We look for the strain along [110] under uniaxial stress at which the transverse strain of GeO2 (rutile) reaches −0.133 % within 0.020 %, and answer this with PBEsol calculations in VASP. The available settings are -2, -1, +1 and +2 %, and no others.

Our first run uses −1 % and returns 0.116 %.

So far the result is too high, and a crystal that is stretched in one direction usually shrinks across it. The search therefore continues with +1 % and obtains −0.098 %.

The last step goes the right way but not far enough, so we continue to +2 % and obtain −0.184 %.

The target of −0.133 % lies between the results for +1 % and +2 %, two neighbouring settings, but neither result falls within the tolerance. The closer of the two is +1 %, with −0.098 %. A straight line between both results reaches the target at about +1.4 %.